Finding the strain along the line at right angles to a shortest lattice vector under uniaxial stress that gives Sb2S2O (single layer) a chosen minimum direct gap

In this part I wanted to find out at which strain along the line at right angles to a shortest lattice vector under uniaxial stress the minimum direct gap of Sb2S2O (single layer) reaches 2.02 eV, within 0.01 eV. To answer this I ran calculations with PBEsol in Quantum ESPRESSO 7.5. Only 0, +1.2, +2.4 and +4.8 % could be used as settings in my runs.

The first calculation was at +1.2 %, and the result was 1.88 eV.
The value was below the target, but with only one run I did not know in which direction to change the setting. I therefore tried 0 % next and got 1.83 eV.
I drew a straight line through my last two results, which crosses the target near +4.6 %. The nearest setting available was +4.8 %, giving 2.02 eV.
That is close enough to the target of 2.02 eV, and the search ended after three runs.